### Choice of a crystal with a prescribed effective hole mass from crystals that contain antimony

To find which of 13 crystals that contain antimony has an effective hole mass of 2.17 mₑ within 0.08 mₑ, I calculated the candidates one by one using CP2K 2026.2 at the PBE level. Before these calculations, I relaxed the crystal structures with PBEsol. Earlier calculations provide the following values of the minimum direct gap for the candidates.

| candidate | structure | minimum direct gap (eV) |
|---|---|---|
| KSbO2 | C2/c | 1.866 |
| Cs3Sb | Fm-3m | 1.147 |
| Ca4SbAsO | I4mm | 1.347 |
| TaSbO5 | Amm2 | 1.649 |
| NbSn2SbO6 | Amm2 | 1.325 |
| Li5SbO | F-43m | 0.819 |
| Y3SbO6 | R3 | 3.093 |
| Al2Ga3Sb4As | Imm2 | 0.348 |
| AlGaInSb3 | Cm | 0.347 |
| Al4InSb2As3 | R3m | 0.458 |
| Al2InSb3 | Cm | 0.688 |
| GeSb2O5 | Cmc2_1 | 2.326 |
| HfFe2MoSb2 | R3m | 0.441 |

Earlier results for crystals that contain antimony show that those with a larger minimum direct gap mostly have a larger effective hole mass, and I used this to guide the choice.

I began with Li5SbO, which gave 0.26 mₑ.

The value was too low. GeSb2O5 has a larger minimum direct gap (2.326 eV) and gave 2.18 mₑ.

This crystal is the one that was sought, and the search ended after two runs.